This section finds the pressure that gives Rh (fcc) a lattice parameter a of 3.82 Å. The tolerance is 0.01 Å. PBE+SOC calculations in SIESTA 5.4.2 are used. Only the settings 0, 5, 10 and 15 GPa can be used.

First run: 15 GPa, giving 3.77 Å. The current result is too low. It is known that pressure usually shortens the lattice parameters. This points to 10 GPa, which gives 3.79 Å. We go further in the same direction, to 0 GPa. The result is 3.84 Å. Drawing a straight line through the last two results gives about 4.0 GPa. At 5 GPa, the nearest setting, the result is 3.81 Å. At 5 GPa, the result of 3.81 Å lies within tolerance of the target. The search ends here.